Runs with LDA in VASP 6.6.1 determine at which strain along a shortest lattice vector under uniaxial stress the ionisation energy of Ti2SeS3 (single layer) comes to 6.230 eV, within 0.020 eV. No settings other than -2, -1, 0, +1 and +2 % are available for runs.

The first run, at 0 %, gives 6.324 eV. Too high, with no direction known from one run. A second run at −1 % yields 6.220 eV.

This meets the target within the tolerance. The search ends after two runs. Exactly 6.230 eV lies at about −0.90 %, by interpolation between runs.